Which of 10 crystals of space group Immm has a maximum atomic spin moment of 3.87 μB, within 0.10 μB? The maximum atomic spin moment is calculated for one candidate at a time, with r2SCAN in VASP. Before these calculations, the crystal structures had been relaxed with another method, PBEsol.

Earlier calculations give the density of states near the Fermi level of each candidate. The table lists them.

```
candidate   DOS within 0.2 eV of the Fermi level (states/eV per atom)
Ni2Pt                                                           1.136
Mn3Ga4                                                          0.370
Mn3B4                                                           0.323
CoCuAg2Sn2                                                      0.516
Co4Ni                                                           0.860
Ni2Pd                                                           1.266
Ti2CrN3                                                         0.346
CrGe2Se3                                                        0.248
Mn3Al4                                                          0.400
In4Mo                                                           0.296
```

We can use a trend here. Earlier results for crystals of space group Immm show that the maximum atomic spin moment is mostly smaller where the density of states near the Fermi level is higher. This points to the next candidate.

The first candidate is Ni2Pd. Its maximum atomic spin moment comes out at 0.84 μB.

Too low. We move to a lower density of states near the Fermi level and pick CrGe2Se3 (0.248 states/eV per atom). The result is 3.81 μB.

The search ends with CrGe2Se3. Its value of 3.81 μB lies within the tolerance. Total: two runs.